# Share of S replaced by Se and the density of AlGaS3 (Cm)

For AlGaS3 (Cm), the question was at which share of S replaced by Se its density would equal 4.266 g/cm³, within 0.080 g/cm³. It was answered with PET-OMAD-S calculations run in UPET. The calculations could be set up only at the following settings: 0, 33.3, 50, 83.3 and 100 %.

The starting point was 0 %, where the value came out as 3.404 g/cm³. Because the first run had already used an extreme setting and its value was too low, the search could only move in one direction. The next run used 33.3 %, which gave 4.031 g/cm³. A straight line through the last two runs reached the target at about 46 %. The nearest available setting was 50 %, which gave 4.300 g/cm³. The result matched the target of 4.266 g/cm³ within the tolerance, and no further runs were made.